Among 11 crystals that contain zinc, I search for an elastic constant C44 of 37 GPa within 1 GPa, using LDA in Quantum ESPRESSO for one candidate after another.

For each candidate, the volume per atom is available from earlier calculations:

```
candidate     structure  volume per atom (Å³)
LaZn          CsCl type                  24.1
ZnCd2Te2Se         P3m1                  29.2
ZnCd2HgS4         P-4m2                  22.7
ZnO            P4_2/mnm                  11.9
ZnO            wurtzite                  11.4
Zn4Te3Se          P-43m                  25.6
Zn2TeSe            P3m1                  24.3
Zn4TeO7           F-43m                  13.0
ZnTe        zinc blende                  27.0
YZn           CsCl type                  20.9
ZnTe           wurtzite                  27.0
```

For crystals that contain zinc, a larger volume per atom has mostly gone with a lower elastic constant C44 in earlier results, and this guided my choice. My first calculation is for ZnTe (zinc blende) and gives 35 GPa. The result is too low. I move to a smaller volume per atom and try Zn4Te3Se (25.6 Å³), which gives 36 GPa. With this result, the search is complete. This is the crystal I was after.